Goal: among 10 crystals with the fcc structure, one with an elastic constant C12 of 106.52 GPa, within 6.00 GPa. I run AM05 in SIESTA on the candidates one after the other. Here is the mean nearest-neighbour distance of each candidate, as known from earlier work:

| candidate | mean nearest-neighbour distance (Å) |
|---|---|
| Ti | 2.8762 |
| Li | 3.0533 |
| Co | 2.4487 |
| Pt | 2.7635 |
| Cu | 2.5101 |
| Sc | 3.2279 |
| Mg | 3.1752 |
| Hf | 3.1220 |
| Pd | 2.7295 |
| Al | 2.8176 |

Among crystals with the fcc structure, a larger mean nearest-neighbour distance has mostly gone with a lower elastic constant C12 in earlier results, so I let that guide the choice.

1. Candidate 1 is Li. Result: 11.37 GPa.
2. The result is below the target, so I picked Pd, with a smaller mean nearest-neighbour distance of 2.7295 Å. Result: 193.95 GPa.
3. The last two results point, along a straight line, to a mean nearest-neighbour distance near 2.8846 Å. I ran Ti, whose mean nearest-neighbour distance is 2.8762 Å, and got 107.96 GPa.

Close enough to 106.52 GPa. This is the one.